Here we search for an electronic permittivity of 3.700, within 0.100, among 10 crystals that contain zinc. Candidates are calculated one at a time with r2SCAN in the unnamed plane-wave code. The crystal structures had been relaxed with PBEsol before these calculations.

Earlier calculations give the minimum direct gap of each candidate, listed in the table below.

| candidate | minimum direct gap (eV) |
|---|---|
| Zn2SeS (P-4m2) | 2.234 |
| Mg3ZnO4 (Cmmm) | 4.223 |
| MgZnO2 (R-3m) | 3.697 |
| Zn2SeS (P3m1) | 2.118 |
| Zn2CdSe2S (P3m1) | 1.756 |
| MgZnSe2 (P-4m2) | 2.464 |
| MgZnO2 (P-4m2) | 2.509 |
| K4ZnP2 (R-3m) | 1.473 |
| MgZnTe2 (P-4m2) | 2.157 |
| MgZnS2 (P-4m2) | 3.273 |

Among crystals that contain zinc, earlier results show the electronic permittivity mostly falling as the minimum direct gap rises: a larger minimum direct gap usually means a lower electronic permittivity. This guides the search.

Our first run is for Zn2CdSe2S, which gives 6.103.

Too high. Next is MgZnS2, whose minimum direct gap is larger, at 3.273 eV. Its result is 4.538.

A straight line through the last two results puts the target at a minimum direct gap of about 4.085 eV. Of the remaining candidates, Mg3ZnO4 (4.223 eV) comes nearest, and it gives 3.353.

Fitting a straight line through the last two results, the target lies near a minimum direct gap of 3.945 eV. So we try MgZnO2 (R-3m), with a minimum direct gap of 3.697 eV, and obtain 3.716.

That meets the target of 3.700 within the tolerance, so this is the crystal we wanted.